Density of Ru (fcc) as a function of biaxial strain in the (111) plane

This record follows a search for the biaxial strain in the (111) plane that brings the density of Ru (fcc) to 12.60 g/cm³, within 0.02 g/cm³. All runs used PBEsol in SIESTA 5.4.2. Results can be looked up for the settings -1, -0.5, 0, +0.5 and +1 %, but not for any intermediate setting.

A first calculation at 0 % yields 12.42 g/cm³. At this point the result is too low. It is known that stretching a crystal usually lowers its density. The search therefore continues with -0.5 %, and the value becomes 12.51 g/cm³. From a linear estimate based on the last two runs, the target should lie at about -1.00 %. Running at -1 %, the closest available setting, gives 12.60 g/cm³. This is within the tolerance, so the search stops here.